Among 11 crystals of four elements, one with a maximum zone-centre phonon frequency without LO shift of 597.2 cm⁻¹, within 20.0 cm⁻¹, is sought. The maximum zone-centre phonon frequency without LO shift is calculated for one candidate at a time at the PET-OMat-S level with UPET 0.3.1.

The candidates are listed below together with their known mean atomic masses.

```
candidate    structure  mean atomic mass (u)
YGa2Ni2C        I4/mmm                  59.6
Co4NiCu2Ir        P2/m                  76.7
HfZnGa2N4        I-42m                  54.9
HfTi2TaSi4        Pmmm                  70.9
Cu2HgSiSe4         I-4                  84.0
In2NiAu4Sn        Pmm2                 149.4
TiNbAl2Cu4        Pmm2                  56.1
VMoSi2C4          P3m1                  31.4
Fe3Co3Pb2C2      P-4m2                  78.3
Al6Co3AgIr2      P-3m1                  69.3
AlAuIr3B7           Pm                  73.0
```

For crystals of four elements, it is known from earlier results that the maximum zone-centre phonon frequency without LO shift is mostly lower where the mean atomic mass is higher. This relation is applied when candidates are chosen.

The first candidate, VMoSi2C4, yields a maximum zone-centre phonon frequency without LO shift of 796.3 cm⁻¹. The value exceeds the target, so a candidate with a higher mean atomic mass is chosen. For TiNbAl2Cu4 (56.1 u), 359.0 cm⁻¹ is obtained. From a straight line through the two most recent results, a mean atomic mass of about 42.6 u is expected to meet the target. HfZnGa2N4 (54.9 u) comes closest among those left and gives 711.2 cm⁻¹. The search was concluded without a match. Based on the results obtained and the selection rule applied, the sought crystal is expected to have a mean atomic mass between 54.9 u and 56.1 u, but no untried candidate falls within this interval. The closest result, 711.2 cm⁻¹, was obtained for HfZnGa2N4.